**The shear modulus of crystals that contain germanium and the search for a wanted value**

Among 12 crystals that contain germanium, we look for one whose shear modulus comes to 41 GPa within 2 GPa, calculating the shear modulus with PET-OMat-S in UPET for one candidate after another. Earlier calculations provide the volume per atom for every candidate, as collected below.

```
candidate,structure,volume per atom (Å³)
In2GeTe,I-42d,34.19
CuGe2Te2Se,Imm2,25.93
Ge3TeSeS,P3m1,24.45
Fe6Si3GeSn2,P-6m2,14.46
GePb3C2,P3m1,23.48
Pt4Si3Ge,P2_1,15.75
MnInGe,P4/nmm,17.81
GeSn4PbTe6,C2/m,32.36
Ge3SnS4,Cmmm,21.34
ZrHfSiGeS2,P-4m2,17.29
Mn2CoRhGe2,P-6m2,13.33
SiGeSn2S8,C2,27.00
```

Earlier results for crystals that contain germanium show that those with a larger volume per atom mostly have a lower shear modulus. This guides the choice among the candidates.

We begin with Ge3SnS4, for which the calculation gives 33 GPa. This is too low, so a crystal with a smaller volume per atom comes next: ZrHfSiGeS2, whose volume per atom is 17.29 Å³. It gives 84 GPa. Since the result exceeds the target, we turn to a larger volume per atom and take MnInGe, with 17.81 Å³, which gives 41 GPa. The value lies within the tolerance, so this is the crystal the search was meant to find.